### Selecting from crystals of three elements by band gap

The question is which of 14 crystals of three elements has a band gap of 3.97 eV. A tolerance of 0.20 eV is allowed. Each candidate is calculated one at a time with r2SCAN+rVV10 in the unnamed code.

The following table shows the mean atomic mass for each candidate. These values are known in advance.

| candidate | structure | mean atomic mass (u) |
|---|---|---|
| Ca3MgCl8 | C2/m | 35.7 |
| Al4Se3S | P3m1 | 47.1 |
| Tl2SnCl6 | Fm-3m | 82.2 |
| HfCuN2 | P3m1 | 67.5 |
| TaAlFe2 | Heusler | 79.9 |
| SnPbCl4 | P4/nmm | 78.0 |
| La2Ni2Sn | P4/mbm | 102.8 |
| RuTeSe | Pmn2_1 | 102.5 |
| Al11InO17 | P6_3/mmc | 23.6 |
| HfSiGe | F222 | 93.1 |
| NiAu5Sn6 | R-3 | 146.3 |
| W3MoO12 | P4 | 52.5 |
| Si6GeC7 | R3m | 23.2 |
| SrZrO3 | Imma | 45.4 |

For crystals of three elements, mean atomic masses and band gaps mostly move in opposite directions in earlier results. So a higher mean atomic mass points to a smaller band gap. The choice follows this rule.

First candidate: RuTeSe, with a band gap of 0.72 eV.

The value falls short of the target. We pick a lower mean atomic mass. Ca3MgCl8 has 35.7 u and yields 5.48 eV.

The linear estimate from the last two results is a mean atomic mass of about 56.9 u. The closest remaining candidate is W3MoO12, with 52.5 u. Its result is 1.21 eV.

Draw a straight line through the last two points. It meets the target near a mean atomic mass of 41.6 u. SrZrO3 is closest, at 45.4 u, and yields 4.15 eV.

This crystal is the one we were looking for. The search ends.